# A search over crystals of space group P-6m2 for a given density

The task is to find, among 13 crystals of space group P-6m2, a crystal with a density of 8.10 g/cm³, within 0.30 g/cm³. Candidates are calculated one after another with MACE-MPA-0 in MACE 0.3.16. The table below lists the candidates together with their mean atomic mass, which is already known.

| candidate | mean atomic mass (u) |
|---|---|
| Cu3Pt | 96.43 |
| Ru2GeO | 72.69 |
| BaAlGe | 78.98 |
| MgSc2C2 | 27.65 |
| InAg4Bi | 125.88 |
| AlGaW4C2 | 107.01 |
| Co2AgAu | 105.68 |
| ZnIn2SiO6 | 41.91 |
| VCo2Pt2Ge | 105.27 |
| Ti4CrAlN2 | 37.31 |
| Nb2MoCN2 | 53.63 |
| Al5CuRu4 | 60.27 |
| AlNi3 | 50.77 |

In earlier results for crystals of space group P-6m2, the mean atomic mass and the density mostly rise together: a higher mean atomic mass goes with a higher density. This is used to select the next candidate.

1. We begin with AlGaW4C2, which gives 13.50 g/cm³.
2. Since the value lies above the target, Nb2MoCN2 follows, with its lower mean atomic mass of 53.63 u. It yields 8.20 g/cm³.

With this value the target of 8.10 g/cm³ is met within the tolerance, and this crystal is taken as the one sought.